Biaxial strain in the (0001) plane as a route to a target in-plane stress in Y4Zr3HfO14 (R-3m)

To find the biaxial strain in the (0001) plane that brings the in-plane stress of Y4Zr3HfO14 (R-3m) to -8.60 GPa within 1.00 GPa, runs with PBEsol in Quantum ESPRESSO 7.5 are made at several settings. Runs could be performed at -3, -1.5, +1.5 and +3 % and at no other settings.

A first calculation at +3 % gives 8.48 GPa.
The value so far was too high. Since more stretching needs more tensile stress, the next run moved to -1.5 %, which gave -5.04 GPa.
A straight line through the last two runs reaches the target at about -2.7 %. The nearest available setting is -3 %, which gives -10.67 GPa.
Between -3 % and -1.5 %, which are neighbours among the available settings, the target of -8.60 GPa is crossed, yet both results miss the tolerance. Of these, -3 % comes closest at -10.67 GPa. Linear interpolation places the target near -2.4 %.